GaAs (wurtzite): finding the pressure that gives the wanted mean nearest-neighbour distance

For GaAs (wurtzite), which pressure gives a mean nearest-neighbour distance of 2.4860 Å? A result within 0.0010 Å counts. We find out with SevenNet-l3i5 in SevenNet. Pick from 0, 0.5, 1 and 2 GPa. Those are the only settings we can run.

The first try is at 1 GPa, and it gives 2.4721 Å.
The last value was too low. Since pressure usually brings the atoms closer together, the right move is toward 0 GPa. The result there is 2.4858 Å.
Good, that is within the tolerance. No more runs are needed.